Finding a crystal with a given mean nearest-neighbour distance among crystals that contain lead

Here is a search problem. Which of these 12 crystals that contain lead has a mean nearest-neighbour distance of 2.25 Å to within 0.04 Å? We answer it with VASP at the PBE level, one candidate after another. Each candidate's mean atomic mass is known in advance and listed here.

| candidate | structure | mean atomic mass (u) |
|---|---|---|
| ZnPbSe2 | P3m1 | 108 |
| Au2PbSb2 | Cmcm | 169 |
| CsPbBrCl2 | P4/mmm | 98 |
| Zn2PbSb | Pm | 115 |
| Ni2PbAs2H2O10 | C2/m | 37 |
| Si2Ge4SnPb | I-4 | 84 |
| MnPbO2 | R-3m | 74 |
| GePbSe2 | P4/mmm | 109 |
| SiGePbS6 | P2 | 56 |
| Ca2PbH6 | P-3m1 | 33 |
| CaTi2PbO6 | I-42m | 44 |
| MoPbO4 | Cmmm | 61 |

Earlier results for crystals that contain lead show that those with a higher mean atomic mass mostly have a larger mean nearest-neighbour distance. We use this to guide the choice.

Our first calculation is for Ni2PbAs2H2O10, and it gives a mean nearest-neighbour distance of 1.62 Å. This is too low, so a crystal with a higher mean atomic mass is chosen next: CsPbBrCl2, with a mean atomic mass of 98 u. It gives 3.13 Å. A straight line through the last two results puts the target at a mean atomic mass of about 62 u. Of the remaining candidates, MoPbO4 comes nearest (61 u), and it gives 2.01 Å. The last two results define a straight line that meets the target at a mean atomic mass of around 69 u. The nearest remaining crystal is MnPbO2 (74 u), which gives 2.28 Å. This crystal meets the target, and we have found it after four runs.